### Locating, among crystals that contain platinum, a crystal of given maximum zone-centre phonon frequency without LO shift

Which of 12 crystals that contain platinum reaches a maximum zone-centre phonon frequency without LO shift of 668.85 cm⁻¹, within 20.00 cm⁻¹? To answer this, I computed the maximum zone-centre phonon frequency without LO shift of one candidate at a time with PET-OMat-S in UPET 0.3.1. The mean nearest-neighbour distance of every candidate is known from earlier calculations and is given in the following table.

| candidate | structure | mean nearest-neighbour distance (Å) |
|---|---|---|
| In3Pt3BC | Amm2 | 2.36 |
| MnGaPt2 | Heusler | 2.69 |
| PtRuS4 | Cmmm | 2.35 |
| MnCoNiPt | Pmm2 | 2.57 |
| FeCo2PtB4 | Pm | 1.98 |
| Li2Pd7Pt7 | C2 | 2.74 |
| Al3CoNiPt | P4mm | 2.52 |
| NbNiPt | Imm2 | 2.71 |
| TiAgPt2 | P4/mmm | 2.81 |
| NiCu6Pt | Fm-3m | 2.59 |
| Co2PdPt3Si3 | Amm2 | 2.39 |
| Fe4Co3Pt | Im-3m | 2.52 |

Among crystals that contain platinum, a larger mean nearest-neighbour distance has in earlier calculations mostly gone together with a lower maximum zone-centre phonon frequency without LO shift, and I relied on this to choose the next candidate.

The search opened with TiAgPt2, which yielded 187.89 cm⁻¹. With the result too low, I selected FeCo2PtB4, which has a smaller mean nearest-neighbour distance of 1.98 Å. It yielded 673.03 cm⁻¹. This crystal is therefore the one I was looking for.